## Which of the crystals that contain silicon has the target minimum direct gap?

Which of 9 crystals that contain silicon has a minimum direct gap of 6.488 eV, within 0.200 eV? We calculate the minimum direct gap one candidate at a time with LDA in GPAW. We took structures that had already been relaxed with PBE. We already have the mean atomic mass for all candidates, as listed below.

```
candidate  structure  mean atomic mass (u)
HfSi3O8         Immm                  32.6
ZnSiN2          P3m1                  30.4
SiSe2          I-42d                  62.0
Mg2SiSnO6         R3                  29.1
SnSiO4        C222_1                  35.1
SiGePbN4          Pm                  52.0
SiO2        I4_1/amd                  20.0
ZrHf2SiO8       Amm2                  50.4
SiO2              C2                  20.0
```

In earlier results for crystals that contain silicon, the ones whose mean atomic mass is higher mostly have a minimum direct gap that is smaller, so the mean atomic mass is a useful guide here.

We start with SiSe2, which gives a minimum direct gap of 2.393 eV. Below the target. HfSi3O8 has a lower mean atomic mass, 32.6 u, and gives 3.170 eV. That is too low, so a crystal with a lower mean atomic mass is next: SiO2 (I4_1/amd), whose mean atomic mass is 20.0 u. It gives 6.418 eV. That matches the target of 6.488 eV, and the search ends after three runs.